In this section, the biaxial strain in the (0001) plane was sought at which the minimum direct gap of Si5SnC6 (P3m1) reached 2.523 eV to within 0.005 eV. The runs were made with PW91 in GPAW. All structures used here had first been relaxed with PBE. No settings other than 0, +0.75, +1.5 and +2.25 % could be used for the runs.

A first run was made at 0 %. It gave 2.453 eV. The opening run sat at the limit of the available settings and fell short of the target. With every remaining setting lying on one side, +0.75 % followed and gave 2.493 eV. By a linear estimate through the last two points, the target lay at about +1.31 %. At +1.5 %, the nearest setting that could be used, the result was 2.524 eV. It fell within the tolerance, so the search stopped at this point.